**Finding the biaxial strain in the (0001) plane that gives BiSbTe2 (P3m1) a chosen volume per atom**

For BiSbTe2 (P3m1), the volume per atom should reach 31.67 Å³, within 0.05 Å³. The task is to find the biaxial strain in the (0001) plane at which this happens. Each run is a PBE+D3(BJ) calculation in VASP. The set of possible settings is -3.6, -2.4, -1.2 and 0 %, and no others can be run.

The first calculation is at 0 %. The result is 32.38 Å³.

So far the result is too high. Since stretching a crystal usually gives it more volume, the next setting should be -1.2 %. The run with -1.2 % gives 32.03 Å³.

A linear estimate from the last two runs puts the target near -2.4 %. The closest setting I can use is -2.4 %. The result there is 31.69 Å³.

The target of 31.67 Å³ is met within the tolerance. The search took three runs.

All runs are collected in the following table. They appear in the order in which they were done.

\begin{tabular}{lr}
\hline
strain (\%) & volume per atom (Å³) \\
\hline
0 & 32.38 \\
-1.2 & 32.03 \\
-2.4 & 31.69 \\
\hline
\end{tabular}